We want the biaxial strain in the (001) plane at which BaSn2PbO6 (Amm2) has a minimum direct gap of 1.765 eV, give or take 0.010 eV. The runs below use PBE+D3(BJ) in VASP. The crystal structures were relaxed beforehand with PBEsol, not with the method used for these values. You can't pick an arbitrary value here. Runs are possible only at -1, -0.5, 0, +0.5 and +1 %.

Starting at 0 %, the run gives 1.825 eV. Too high, but a single run doesn't show the trend. A second run at +0.5 % gives 1.769 eV. That meets the target within the tolerance, and the search ends here.